# The minimum direct gap of crystals of four elements and the search for a set value

The search covers 13 crystals of four elements. Target: a minimum direct gap of 2.10 eV, within 0.07 eV. Each run is one HSE06+D3(BJ) calculation in VASP 6.6.1 for one candidate. The structures used here come from an earlier relaxation with r2SCAN.

Known in advance: the mean atomic mass of each candidate. Here it is:

```
candidate    structure  mean atomic mass (u)
Al3In2As3P2        R3m                    60
GaIn2SbAs2        Imm2                    95
In3SbAsP            Pm                    95
AlGa2As2P           Pm                    58
Cd5TeSeS3         Imm2                    86
Zn5TeSeS3         Imm2                    63
Al2InSbAs2        P3m1                    73
Ga2InAsP2           Cm                    65
Al2GaAs2P         P3m1                    51
Al2GaSbAs2        P3m1                    66
CdHgSeS            R3m                   106
Ga3In2As4P         R3m                    77
Al2InSb2As        P3m1                    81
```

Among crystals of four elements, earlier results link mean atomic mass and minimum direct gap: those with a higher mean atomic mass mostly have a smaller minimum direct gap. This helps us pick.

1. First candidate: Al3In2As3P2. Result: 1.66 eV.
2. The result is below the target. Next: a crystal with a lower mean atomic mass, namely Al2GaAs2P (51 u). Result: 2.28 eV.
3. A straight line through the last two results puts the target at a mean atomic mass of about 54 u. Of the remaining candidates, AlGa2As2P comes nearest (58 u). It gives 2.10 eV.

This crystal meets the target of 2.10 eV. The search ends after three runs.